For ScInN2 (Cm), the strain along [010] under uniaxial stress is varied until the calculated mean nearest-neighbour distance equals 2.247 Å within 0.001 Å. All runs use PET-MAD-S 1.6+D3(BJ) in UPET. Calculations are available only at the settings -2.25, -1.5, -0.75 and 0 %.

The search begins at 0 %, where the result is 2.249 Å.

It is established that stretching a crystal usually moves its atoms apart. Since the value so far is too high, the search moved to −0.75 %, where the calculation gave 2.247 Å. The run at −0.75 % gives 2.247 Å, which is close enough to 2.247 Å. The search ends after two runs.